Search over 12 crystals that contain strontium for a band gap of 1.356 eV, within 0.100 eV. One PBEsol calculation per candidate, run in GPAW 26.7.0.

The candidates and their formation energies, as found in earlier calculations, are as follows.

\begin{tabular}{lr}
\hline
candidate & formation energy (eV/atom) \\
\hline
SrHfTaNbO8 (Cm) & -3.010 \\
BaSrHfTiO6 (F-43m) & -3.293 \\
Sr4Ca4GeSn3 (Pm) & -0.687 \\
SrNiF6 (R-3m) & -2.425 \\
BaSrZrHfO6 (F-43m) & -3.372 \\
BaSrZr2O6 (Imm2) & -3.376 \\
SrFePdGe2 (I-4m2) & -0.502 \\
Sr3Zr3In2C2 (P-4m2) & -0.066 \\
Sr2ZrTiO6 (P4/mcc) & -3.290 \\
SrLaPd4As4 (C2/m) & -0.856 \\
SrZrTiPbO6 (F-43m) & -2.858 \\
Sr2ZrMoO6 (P4/mmm) & -2.888 \\
\hline
\end{tabular}

Earlier results for crystals that contain strontium show that those with a higher formation energy mostly have a smaller band gap. This guides the choice of the next candidate.

The first candidate is SrZrTiPbO6. Its band gap comes out as 2.519 eV. The result is too high. Moving to a higher formation energy, SrNiF6 at −2.425 eV/atom gives 1.351 eV. This crystal meets the target within the tolerance. The search stops here.